Finding the pressure that gives NiAs (NiAs type) a chosen elastic constant C13

Runs with PET-OMAD-S in UPET are used to find the pressure that brings the elastic constant C13 of NiAs (NiAs type) to 116 GPa, within 2 GPa. Calculations are available only at 0, 2, 4 and 8 GPa.

A first run at 0 GPa yields 111 GPa. Too low at the end of the range: the first run leaves only one side to search. Running 2 GPa next gives 117 GPa. That is close enough to 116 GPa. The search needed two runs in all. By interpolation, the value 116 GPa itself lies at about 1.67 GPa.